This section identifies which of 11 crystals that contain silicon reaches a minimum direct gap of 4.58 eV to within 0.10 eV. Each candidate is calculated in turn with HSE06 in VASP. The calculations start from structures previously relaxed with PBEsol. The candidates and their known mean atomic mass are as follows.

```json
[
  {"candidate": "SnSiO4", "structure": "C222_1", "mean atomic mass (u)": 35.13},
  {"candidate": "ZrSiC2", "structure": "R3m", "mean atomic mass (u)": 35.83},
  {"candidate": "Si3SnC4", "structure": "P3m1", "mean atomic mass (u)": 31.38},
  {"candidate": "Si11Ge", "structure": "Pmm2", "mean atomic mass (u)": 31.80},
  {"candidate": "Si3SnO8", "structure": "P3m1", "mean atomic mass (u)": 27.58},
  {"candidate": "Au2HgSiTeSe3", "structure": "Cm", "mean atomic mass (u)": 123.39},
  {"candidate": "Zr3Si3N8", "structure": "Pm", "mean atomic mass (u)": 33.57},
  {"candidate": "HfSi5C6", "structure": "P3m1", "mean atomic mass (u)": 32.58},
  {"candidate": "Si3SnO8", "structure": "P3", "mean atomic mass (u)": 27.58},
  {"candidate": "SiGe3O8", "structure": "P2/m", "mean atomic mass (u)": 31.16},
  {"candidate": "Si3GeSn2N8", "structure": "Pm", "mean atomic mass (u)": 36.17}
]
```

Earlier results for crystals that contain silicon link a higher mean atomic mass to a smaller minimum direct gap in most cases, and the candidates are chosen accordingly. The first candidate is ZrSiC2, with a calculated minimum direct gap of 1.73 eV. Since the result falls short of the target, the next candidate has a lower mean atomic mass. This is Si3SnO8 (P3m1) (27.58 u), which gives 5.03 eV. To lower the result, we select SnSiO4, with a higher mean atomic mass of 35.13 u. Its value is 4.81 eV. No untried candidate has a mean atomic mass in the interval from 35.13 u to 35.83 u, which is where the results and the search rule locate the wanted crystal. The search therefore stops here. The nearest result was that of SnSiO4, 4.81 eV.